In this part we want to find which of 9 crystals of space group Pm that contain sulfur has a minimum direct gap of 0.774 eV, within 0.060 eV. The minimum direct gap is calculated for one candidate at a time with LDA in GPAW 26.7.0. The structures we used were relaxed beforehand with a different method, PBEsol.

We already have the mean atomic mass for all candidates. It is given in the following table.

```
candidate      mean atomic mass (u)
Al2In2SeS3                       57
K2S2ClO4F                        26
Cd2SeS                           84
Zn8Cd2TeSeS8                     61
Zr3HfS8                          59
BaPbC2S2N2Cl2                    53
Mg2ZnCdS4                        44
Mg2Zn2Te3S                       74
Pb6Te2Se3S                      147
```

Among crystals of space group Pm that contain sulfur, earlier results show that a smaller minimum direct gap is mostly found where the mean atomic mass is higher. This guided our choice. We started with Al2In2SeS3, which gives 1.672 eV. Since this is too high, the next candidate should have a higher mean atomic mass. We chose Mg2Zn2Te3S (74 u) and got 0.426 eV. Drawing a straight line through the two latest results, we expect the target near a mean atomic mass of 69 u. The closest remaining candidate is Zn8Cd2TeSeS8 at 61 u, which gives 0.463 eV. Since this is too low, the next candidate should have a lower mean atomic mass. We chose Zr3HfS8 (59 u) and got 0.963 eV. That is where we had to stop. Our results and the search rule point to a mean atomic mass somewhere between 59 u and 61 u, and none of the candidates left on the list sits in that range. Zr3HfS8 came closest, with 0.963 eV.